Finding the pressure that gives Ga2InBN4 (Cm) the wanted band gap

Using PBE+D3(BJ) in VASP 6.6.1, we look for the pressure at which the band gap of Ga2InBN4 (Cm) equals 1.163 eV to within 0.009 eV. Keep in mind that calculations are available only at 0, 5, 10 and 20 GPa, so the answer has to be one of these settings.

The first run, at 0 GPa, gives 1.061 eV. A value that is too low at an extreme setting leaves only one direction open. Accordingly, 10 GPa was examined next, and it gave 1.168 eV. The target is met within the tolerance, and the search is complete.